At which biaxial strain in the (0001) plane does the mean nearest-neighbour distance of CaLiGa (P-6m2) reach 2.8707 Å, within 0.0030 Å? We answer this with PBEsol calculations in the unnamed plane-wave code. We can run the calculation only at -2.4, -1.6, -0.8 and 0 %.

We begin at 0 % and obtain 2.9083 Å. The value so far is too high. Since stretching a crystal usually moves its atoms apart, the next run moves to -0.8 %, which gives 2.8891 Å. A straight line through the two latest runs meets the target near -1.57 %. The closest setting on offer is -1.6 %. It returns 2.8703 Å. The result is close enough to the target of 2.8707 Å, so no further run is needed.

For reference, the next table gathers all of these runs in the sequence in which they were performed.

<table>
<tr><th>strain (%)</th><th>mean nearest-neighbour distance (Å)</th></tr>
<tr><td>0</td><td>2.9083</td></tr>
<tr><td>-0.8</td><td>2.8891</td></tr>
<tr><td>-1.6</td><td>2.8703</td></tr>
</table>